### Crystals of space group Pm-3m that contain nitrogen: search by maximum atomic spin moment

This search goes through 9 crystals of space group Pm-3m that contain nitrogen until one reaches a maximum atomic spin moment of 1.4 μB within 0.1 μB. Calculations use WC in FLEUR MaX-R8.1, one candidate at a time. Before these calculations, all structures had been relaxed with PBEsol. For each candidate, the density of states near the Fermi level is already known from previous calculations:

```
candidate  DOS within 0.2 eV of the Fermi level (states/eV per atom)
GaFe3N                                                         1.138
Co3PbN                                                         0.953
GaCo3N                                                         0.644
Fe4N                                                           1.319
CdCo3N                                                         0.906
V3InN4                                                         0.756
Co3InN                                                         0.638
MnFe3N                                                         1.413
Mn3GaN                                                         0.649
```

For crystals of space group Pm-3m that contain nitrogen, earlier results link a higher density of states near the Fermi level to a larger maximum atomic spin moment in most cases. This trend guides which candidate is tried next.

First, Co3InN is calculated, giving a maximum atomic spin moment of 0.9 μB. That is too low, so a crystal with a higher density of states near the Fermi level comes next: V3InN4, with a density of states near the Fermi level of 0.756 states/eV per atom. It gives 1.0 μB. The last two results, on a straight line, reach the target at a density of states near the Fermi level of about 1.228 states/eV per atom. We take GaFe3N (1.138 states/eV per atom), the nearest remaining, and get 1.4 μB. The search therefore ends here, with this crystal as the one sought.